**Strain along [1-100] under uniaxial stress and the band gap of W2TeS3 (P3m1)**

For W2TeS3 (P3m1), we look for the strain along [1-100] under uniaxial stress at which the band gap equals 0.456 eV within a tolerance of 0.009 eV. The answer is found by running rev-vdW-DF2 calculations in VASP at several settings. Because runs are possible only at -1, -0.5, 0, +0.5 and +1 %, any setting outside this list lies beyond what the data set can address.

The initial run is made at 0 % and gives 0.497 eV. This is too high, and a single run does not show which way to move, so a second run is made at -0.5 %, which gives 0.540 eV.

A straight line through the last two runs reaches the target at about +0.48 %. The nearest available setting is +0.5 %, and the run there gives 0.456 eV. The result falls within the tolerance around the target 0.456 eV, which ended the search after three runs.

For reference, the following table gives each of these runs in the sequence in which they were performed.

```
strain (%)  band gap (eV)
0                   0.497
-0.5                0.540
0.5                 0.456
```